Among 13 crystals of three elements, a crystal with a maximum zone-centre phonon frequency without LO shift of 802.63 cm⁻¹, within 30.00 cm⁻¹, is sought. Candidates are calculated one after another with PET-MAD-S 1.6, using UPET. The following table lists the candidates with their previously known mean atomic mass.

```
candidate         mean atomic mass (u)
Sn8Se5S3 (C2/m)                   90.0
NaAsF4 (R-3m)                     29.0
Ga3InN4 (P3m1)                    47.5
InPb2N (Cmcm)                    135.8
MgGeN2 (R3m)                      31.2
Hg3Pb2S5 (I-4m2)                 117.6
Mg4As2O9 (P-3c1)                  26.1
GePb3C4 (R3m)                     92.8
Y2In5N7 (R-3m)                    60.7
AuB3Sb3 (Pm)                      85.0
ScNbMo2 (P2/m)                    82.4
TiWC (R3m)                        81.2
Hg4Te3Se (I-42m)                 158.0
```

Earlier results show a trend for crystals of three elements: those with a higher mean atomic mass mostly have a lower maximum zone-centre phonon frequency without LO shift. Candidates are chosen with this in mind.

The first candidate is TiWC, with a calculated maximum zone-centre phonon frequency without LO shift of 674.16 cm⁻¹. To bring the result up, a candidate with a lower mean atomic mass is needed. The next calculation is for Y2In5N7, with a mean atomic mass of 60.7 u, and gives 578.93 cm⁻¹. Contrary to the rule of thumb, the calculation for Y2In5N7 moved the result away from the target. The mean atomic mass is thus not all that matters, and further candidates are examined. As the value is too low, a candidate with a lower mean atomic mass is selected, namely NaAsF4, with 29.0 u. Its result is 437.19 cm⁻¹. The result for NaAsF4 departs from the expected trend and lies further from the target. This indicates that the mean atomic mass alone does not govern the outcome. The search proceeds nonetheless. Since the value falls short of the target, the next candidate should have a lower mean atomic mass. The calculation for Mg4As2O9, whose mean atomic mass is 26.1 u, gives 787.86 cm⁻¹. This crystal is therefore the one sought, and the search ends here.